Screening crystals of space group Fm-3m for a target elastic constant C11

From a set of 11 crystals of space group Fm-3m, a crystal with an elastic constant C11 of 34.8 GPa is sought, with a tolerance of 4.0 GPa. The elastic constant C11 is computed for one candidate at a time using PET-OMAD-S in UPET.

The table below lists the previously calculated mean nearest-neighbour distance for each of the candidates.

| candidate | mean nearest-neighbour distance (Å) |
|---|---|
| LiAg7 | 2.85 |
| Li3Sb | 2.81 |
| Sr2FeH6 | 1.83 |
| K3Sb | 3.63 |
| Na3Sb | 3.23 |
| Sr6BiPN2 | 2.75 |
| Rb2NbVO6 | 2.10 |
| K2SeBr6 | 2.81 |
| AuSn3 | 3.13 |
| In3Sb | 3.24 |
| Li3Bi | 2.88 |

Earlier results for crystals of space group Fm-3m show that those with a larger mean nearest-neighbour distance mostly have a lower elastic constant C11. This relation is used to guide the choice of candidates.

The search begins with Sr2FeH6. Its elastic constant C11 is calculated to be 99.1 GPa.

As the result is too high, a candidate with a larger mean nearest-neighbour distance is taken next. For Rb2NbVO6 (2.10 Å), the calculation gives 332.8 GPa.

The calculation for Rb2NbVO6 moves the result away from the target. Since this contradicts the rule of thumb, the mean nearest-neighbour distance cannot be the only relevant factor. The search proceeds with the remaining candidates. Since the result exceeds the target, the next candidate should have a larger mean nearest-neighbour distance. In3Sb, at 3.24 Å, is selected and yields 33.5 GPa.

At 33.5 GPa, the value for In3Sb is sufficiently close to 34.8 GPa, completing the search after three runs.